**TiNiPt2Si4 (Pm): adjusting biaxial strain in the (010) plane to reach a set mean nearest-neighbour distance**

The question was at which biaxial strain in the (010) plane the mean nearest-neighbour distance of TiNiPt2Si4 (Pm) reaches 2.429 Å, within 0.001 Å. We answered it with PET-OMat-S calculations in UPET. Runs were only possible at -2, -1, 0, +1 and +2 %.

We started at −2 %, which gave 2.418 Å. Because stretching a crystal usually moves its atoms apart and the last result was too low, the next setting followed directly: −1 %. Its run gave 2.421 Å. From a linear estimate through the last two runs, the target lay at about +1.7 %. We ran the nearest available setting, +2 %, and got 2.432 Å. A straight line through the last two runs reached the target at about +1.2 %. The nearest available setting was +1 %, which gave 2.428 Å. The target was met at +1 % with 2.428 Å.